This page records a search among 14 crystals that contain hafnium for a minimum direct gap of 2.266 eV, within 0.200 eV. Each candidate is calculated in turn with LDA in GPAW with local orbitals. Prior to these calculations, the structures were relaxed with PBE+D3(BJ). The mean atomic mass is already known for each candidate and is listed below.

| candidate | mean atomic mass (u) |
|---|---|
| HfSeS (Cm) | 96.5 |
| HfBr2F2 (Cmmm) | 75.3 |
| HfTiF8 (P2) | 37.8 |
| Hf2TiS6 (C2/m) | 66.4 |
| HfSeS (C2/m) | 96.5 |
| HfSeS (P2_1/m) | 96.5 |
| ZrHfSeS3 (P3m1) | 74.1 |
| HfTiBr8 (P2) | 86.6 |
| HfO2 (CdI2 type) | 70.2 |
| Hf3SeS5 (P3m1) | 86.1 |
| HfTiI8 (P2) | 124.2 |
| ZrHfSn2S8 (P3m1) | 63.6 |
| HfTiCl8 (P2) | 51.0 |
| HfS2 (CdI2 type) | 80.9 |

For crystals that contain hafnium, earlier results indicate that the minimum direct gap is mostly smaller when the mean atomic mass is higher. This trend was applied when selecting candidates.

A first calculation for HfS2 yields 1.620 eV.

The value lies below the target, and a candidate with a lower mean atomic mass is taken: HfO2 (70.2 u), which gives 4.695 eV.

The linear estimate from the last two results is a mean atomic mass of about 78.7 u. The remaining candidate nearest to that is HfBr2F2, at 75.3 u, and it gave 2.123 eV.

Since the result lies within the tolerance of the target, the search among the crystals is ended here, after three runs.